# Which biaxial strain in the (100) plane gives NbAlO4 (C2/m) the wanted density

For NbAlO4 (C2/m), we vary the biaxial strain in the (100) plane and calculate the density with PBE in CP2K 2026.2 until it meets 3.977 g/cm³, within 0.010 g/cm³. We can run calculations only at 0, +1.5, +3 and +4.5 %.

Starting at 0 %, the calculation gives 4.195 g/cm³.

The current result is too high, and stretching a crystal usually lowers its density. The next run therefore uses +3 % and yields 4.049 g/cm³.

A linear estimate from the last two runs puts the target near +4.5 %. We run at +4.5 %, the closest available setting, and obtain 3.973 g/cm³.

This value falls within the tolerance, and the search concludes.

All runs described above appear in the table below, in the order in which they ran.

| strain (%) | density (g/cm³) |
|---|---|
| 0 | 4.195 |
| 3 | 4.049 |
| 4.5 | 3.973 |